On the strain along [0001] under uniaxial stress required for a chosen transverse strain in Mg2ZnO3 (P-3m1)

The task is to determine the strain along [0001] under uniaxial stress that brings the transverse strain of Mg2ZnO3 (P-3m1) to -0.29 % ± 0.03 %, by calculations with rigid-ion Morse in LAMMPS. Only the settings -1.6, -0.8, +0.8 and +1.6 % can be computed.

A first calculation at +1.6 % yields -0.36 %.

The current result is too low, and a crystal that is stretched in one direction usually shrinks across it. This points to +0.8 % as the next setting. The run there gives -0.19 %.

The target of -0.29 % falls between the results of the neighbouring settings +0.8 % and +1.6 %. Both results lie outside the tolerance, so no setting is found. Of the two, +1.6 % comes closest, with -0.36 %. Interpolating linearly gives about +1.27 %.